Here is the search for a volume per atom of 26.694 Å³, within 0.300 Å³, among 14 crystals that contain antimony. Each candidate was calculated in turn with PET-OMat-S in UPET 0.3.1. Each candidate's mean atomic mass was known in advance:

```
candidate,structure,mean atomic mass (u)
AlInBSb3,Cc,86.32
Ga7Sb6N,R3m,88.04
Al2Ga3Sb4As,Cm,82.51
InGeSnSb3Te8,Pm,120.87
BiSb,R3m,165.37
AlGa2InSb4,P222_1,96.04
AlBSb2,R3m,70.33
Bi3Sb,Fm-3m,187.17
Al3GaSb2As2,Pm,68.00
Ba2Mn2BiSb3,Immm,119.85
AlIn3Sb4,Pm-3m,107.31
Ga3InSb2N6,P31m,54.30
CaMnSb2,I4/mmm,84.63
Al3Sb2P,P3m1,59.24
```

Earlier results for crystals that contain antimony show that those with a higher mean atomic mass mostly have a larger volume per atom as well, so I used that to guide the choice. First up was Al2Ga3Sb4As, with a result of 28.703 Å³. The value was above the target. Going to a lower mean atomic mass meant Al3GaSb2As2, at 68.00 u, which gave 26.771 Å³. This one fits, and the search ended after two runs.